## Finding the biaxial strain in the (001) plane that gives CsO2 (I4/mmm) a desired density

Suppose we need the density of CsO2 (I4/mmm) to be 4.01 g/cm³, within 0.01 g/cm³. Calculations with PBEsol in VASP tell us which biaxial strain in the (001) plane achieves this. Calculations are available only at the following settings: -1.2, 0, +1.2 and +2.4 %.

A first calculation at -1.2 % yields 4.19 g/cm³. The value so far is too high. Since stretching a crystal usually lowers its density, the next setting to try is 0 %, which gives 4.10 g/cm³.

A linear estimate from the last two points puts the target near +1.2 %, so we run at +1.2 %, the closest setting, and obtain 4.01 g/cm³. The result lies within the tolerance of the target value, so no further runs are needed.